### Target maximum zone-centre phonon frequency without LO shift among crystals that contain aluminium

The 13 crystals that contain aluminium are searched for a maximum zone-centre phonon frequency without LO shift of 414.7 cm⁻¹, within 20.0 cm⁻¹, by calculating one candidate at a time with PET-OMAD-S in UPET. The table gives the mean atomic mass, already known, for every candidate.

```json
[
  {"candidate": "AlInS2 (C2/c)", "mean atomic mass (u)": 51},
  {"candidate": "TiNbAl6 (Cmmm)", "mean atomic mass (u)": 38},
  {"candidate": "Y2Al2GaN5 (R3m)", "mean atomic mass (u)": 37},
  {"candidate": "TiAlAgRu (F-43m)", "mean atomic mass (u)": 71},
  {"candidate": "AlIn2As2N (I-4m2)", "mean atomic mass (u)": 70},
  {"candidate": "AlCu6Ge (Pmm2)", "mean atomic mass (u)": 60},
  {"candidate": "AlCuAg (C2/m)", "mean atomic mass (u)": 66},
  {"candidate": "AlPt (P2_13)", "mean atomic mass (u)": 111},
  {"candidate": "Al2Ga3InN6 (Cm)", "mean atomic mass (u)": 38},
  {"candidate": "MgAl4SnN6 (Cm)", "mean atomic mass (u)": 28},
  {"candidate": "Al5Hg (P-6m2)", "mean atomic mass (u)": 56},
  {"candidate": "Al2Ni (P-3m1)", "mean atomic mass (u)": 38},
  {"candidate": "Al2In2SbAs3 (R3m)", "mean atomic mass (u)": 79}
]
```

Among crystals that contain aluminium, those with a higher mean atomic mass have mostly had a lower maximum zone-centre phonon frequency without LO shift in earlier results, and the choice of candidates follows this.

The first candidate is AlPt, with a maximum zone-centre phonon frequency without LO shift of 334.3 cm⁻¹. This is too low, so a crystal with a lower mean atomic mass comes next: Al2In2SbAs3, with 79 u. It gives 350.6 cm⁻¹. The result is too low, so AlIn2As2N follows, with a lower mean atomic mass of 70 u. It yields 419.9 cm⁻¹. The result is within the tolerance, and this crystal is the one sought.